The question here is which of 12 crystals of space group R3m that contain arsenic has a lattice thermal conductivity at 300 K of 84.2 W/(m K), within 3.0 W/(m K). The lattice thermal conductivity at 300 K is calculated one candidate at a time with PET-MAD-S 1.6 in UPET 0.3.1. For all candidates, the mean atomic mass is known in advance. The values are as follows.

```
candidate    mean atomic mass (u)
Ga7Sb6As                     92.4
Al7Sb6As                     71.0
Al2GaIn2As5                  72.8
GaAl3As4                     56.3
CuGeAsSe                     72.5
Al5SbAsP3                    42.5
AlBAs2                       46.9
Ga7Sb2As4P                   75.9
Al7Sb2As4P                   54.5
Al4Sb3As                     68.5
B2SbAs                       54.6
AlGa3As2P2                   56.0
```

In earlier results for crystals of space group R3m that contain arsenic, crystals with a higher mean atomic mass were mostly found to have a lower lattice thermal conductivity at 300 K. This is taken into account when selecting the next candidate. The search begins with Al4Sb3As. Its calculated lattice thermal conductivity at 300 K is 30.7 W/(m K). Since the value is too low, the next candidate is GaAl3As4, with a lower mean atomic mass of 56.3 u. Its result is 43.2 W/(m K). That is below the target, so we choose AlBAs2, whose mean atomic mass of 46.9 u is lower. It gives 85.5 W/(m K). This crystal is the one sought, and the search ends with three runs in total.